For ZrN (rock salt), which biaxial strain in the (001) plane gives a Fermi velocity of 10.12 ×10⁵ m/s, to within 0.02 ×10⁵ m/s? Calculations with PBEsol, run in Quantum ESPRESSO 7.5, will tell us. Calculations are possible at -1, 0, +1 and +2 %, but not at any setting in between.

At 0 %, the first calculation gives 10.31 ×10⁵ m/s. The value is too high. A second run, at +2 %, is needed to see which direction helps, and it gives 9.94 ×10⁵ m/s.

From a straight line through the two most recent points, the target lies near +1.0 %. At +1 %, the nearest available setting, the result is 10.12 ×10⁵ m/s. This is within the tolerance, so the search stops here.